Our question concerns Ni4W (I4/m): what share of Ni replaced by Pt brings its maximum zone-centre vibration frequency to 219.2 cm⁻¹, give or take 5.0 cm⁻¹? To find out, we run r2SCAN calculations in the unnamed code. Only 0, 25, 50, 75 and 100 % are available as settings for the runs, and any answer must be chosen from among them.

The first calculation, at 0 %, yields 270.6 cm⁻¹. Since the first run already sat at an end of the range and came out too high, the search can only move the other way. 50 % gives 220.5 cm⁻¹. This lies within the tolerance of the target, so the search ends here.